For a set of 9 crystals of space group Pm-3n, the task is to find one with a density of states near the Fermi level of 1.04 states/eV per atom, within 0.02 states/eV per atom. Candidates are calculated one by one with r2SCAN+rVV10 in VASP. The following table gives the known mean atomic mass of each candidate.

```
candidate  mean atomic mass (u)
VPb3                     168.14
VGe3                      67.21
NiMo3                     86.64
Nb3Si                     76.70
VSi3                      33.80
VGa3                      65.03
PtMo3                    120.73
AlMo3                     78.71
Mo3Sn                    101.64
```

Earlier results for crystals of space group Pm-3n show that those with a higher mean atomic mass mostly have a higher density of states near the Fermi level. This was used to guide the choice of the next candidate. VGe3 is calculated first, with a result of 0.51 states/eV per atom. Too low, so a crystal with a higher mean atomic mass is tried: PtMo3, at 120.73 u, which gives 1.02 states/eV per atom. This crystal is therefore the one the search was looking for.